### Finding the strain along [001] under uniaxial stress that gives TiPd3 (Cu3Au type) a target basal-plane phonon-limited resistivity at 300 K

At which strain along [001] under uniaxial stress does the basal-plane phonon-limited resistivity at 300 K of TiPd3 (Cu3Au type) come to 12.6 μΩ cm, within 0.1 μΩ cm? Calculations with PBEsol in the unnamed code answer this. Results are available for -1.6, -0.8, +0.8 and +1.6 %, and nowhere in between.

The first run, at -1.6 %, gives 11.2 μΩ cm. Starting from an end of the range produced a value that was too low, so all remaining candidates lie on one side. Next in line is +0.8 %, with a result of 12.1 μΩ cm.

A straight line through the last two runs reaches the target at about +2.13 %. The nearest available setting is +1.6 %, which gives 12.6 μΩ cm. With the target of 12.6 μΩ cm met within the tolerance, the search ends.